Calculations with PBEsol in VASP 6.6.1 were used to find at which share of Sn replaced by Ge the lattice parameter c of LiSnNO (Pca2_1) came to 5.247 Å, within 0.020 Å. At no setting other than 0, 25, 50, 75 and 100 % was a run possible.

Starting at 0 %, the calculation returned 5.340 Å. The value from the first run was too high, and that run had already used a setting at the limit of the range. This left settings on one side only. The run with 50 % gave 5.175 Å.

A straight line through the last two runs reached the target at about 28 %. The nearest available setting, 25 %, gave 5.251 Å. This was within the tolerance, and the search ended.